# Which pressure gives NbRuN2 (P4/mmm) the right mean nearest-neighbour distance

The question here is at which pressure the mean nearest-neighbour distance of NbRuN2 (P4/mmm) reaches 2.1230 Å, within 0.0010 Å. We'll answer it with PET-MAD-S 1.6 calculations in UPET 0.3.1. Keep in mind that the choices are 0, 3, 6, 9 and 12 GPa. We can't do a run at any other setting.

We start at 0 GPa and get 2.1376 Å. We know that pressure usually brings the atoms closer together. With the current value too high, the sensible next step is 6 GPa, and that gives 2.1278 Å. A linear estimate based on the last two runs says about 8.9 GPa. The nearest setting we have is 9 GPa, giving 2.1230 Å. This is close enough to 2.1230 Å, within the tolerance, so the search is done after three runs.